**Elastic constant C11 among crystals of space group P4mm**

Which of these 14 crystals of space group P4mm reaches an elastic constant C11 of 305.19 GPa? A miss of up to 10.00 GPa is allowed. We compute the elastic constant C11 of one candidate after another, using SevenNet-l3i5+D3(BJ) in SevenNet 0.13.0. Each candidate's mean nearest-neighbour distance is already known from earlier work. Here they are.

| candidate | mean nearest-neighbour distance (Å) |
|---|---|
| ScAl2GaN4 | 2.001 |
| NaTi2BiO6 | 1.963 |
| RbNaHI | 2.688 |
| TiSnPb2O6 | 2.069 |
| Sr2HfTiO6 | 2.098 |
| ZnSnO2 | 2.078 |
| Li2TaNbO6 | 1.950 |
| Ba2SnPbF8 | 2.369 |
| AgSbO2 | 2.150 |
| MgGeO3 | 1.866 |
| LuScI2O2 | 2.512 |
| TiSnO3 | 1.963 |
| AgBiO2 | 2.285 |
| LuScBr2O2 | 2.432 |

Earlier work on crystals of space group P4mm helps here. In those crystals, the elastic constant C11 mostly falls as the mean nearest-neighbour distance rises. So we pick candidates accordingly. Start with LuScBr2O2. The calculated elastic constant C11 is 155.16 GPa. This is below the target. Next comes Sr2HfTiO6, whose mean nearest-neighbour distance is smaller: 2.098 Å. It gives 287.31 GPa. The last two results, joined by a straight line, point to a mean nearest-neighbour distance of roughly 2.053 Å. Next: TiSnPb2O6 (2.069 Å), result 250.27 GPa. Against the rule of thumb, TiSnPb2O6 takes us further from the target. The mean nearest-neighbour distance is clearly not the only factor. We keep going. A smaller mean nearest-neighbour distance should bring the value up. So we try Li2TaNbO6, at 1.950 Å. The result is 306.17 GPa. The search ends here. This crystal is the one.